The task: find, among 15 crystals of space group Cmmm that contain oxygen, a crystal whose longitudinal speed of sound is 6.98 km/s within 0.10 km/s. We run PBEsol in Quantum ESPRESSO 7.5, one candidate at a time. The table shows the volume per atom of every candidate, taken from earlier calculations.

| candidate | volume per atom (Å³) |
|---|---|
| SiGeO4 | 8.6 |
| SiGe2PbO8 | 10.0 |
| ScSbO4 | 11.9 |
| HfGeO4 | 11.0 |
| Mg3ZnO4 | 9.4 |
| ZrSiO4 | 10.3 |
| TiGeO4 | 9.9 |
| Si3GeO8 | 8.2 |
| GePbO4 | 11.7 |
| HfGe2SnO8 | 10.9 |
| Si2GeSnO8 | 9.3 |
| ZrGeO4 | 11.1 |
| RuWO4 | 10.7 |
| HfSnO4 | 12.4 |
| SnSiO4 | 9.9 |

Earlier results for crystals of space group Cmmm that contain oxygen show that those with a larger volume per atom mostly have a lower longitudinal speed of sound. We use this to choose the next candidate.

1. For Mg3ZnO4, the first candidate, the longitudinal speed of sound is 8.32 km/s.
2. Too high, which points to a larger volume per atom. RuWO4, at 10.7 Å³, gives 6.95 km/s.

So this crystal is the one we were looking for.